Target lattice parameter a for SrSe (rock salt) and the pressure that yields it

Target: a lattice parameter a of 6.106 Å for SrSe (rock salt), within 0.010 Å. The pressure is varied. Runs use SCAN in VASP. Runs are available only at 0, 2, 4 and 8 GPa.

The search starts at 0 GPa. The result is 6.268 Å.

Current value: too high. It is known that pressure usually shortens the lattice parameters. That points to 2 GPa, which gives 6.184 Å.

The last two runs, joined by a straight line, point to about 3.9 GPa. The closest available setting is 4 GPa, which gives 6.112 Å.

This meets the target. At 4 GPa the value is 6.112 Å. The search took three runs.